To establish the share of O replaced by N that gives Zr3TiO8 (P-43m) a distance to the site's neighbours of 1.8899 Å (tolerance 0.0020 Å), a series of PBEsol calculations was performed with the unnamed plane-wave code. Runs are available at 0, 3.12, 6.25 and 12.5 % and at no other settings.

The first run was performed at 3.12 % and gave 1.8725 Å. With the value too low and only one run available, the direction was uncertain, so a second calculation was carried out at 12.5 %. It gave 1.8891 Å. With this value inside the tolerance, the search was concluded.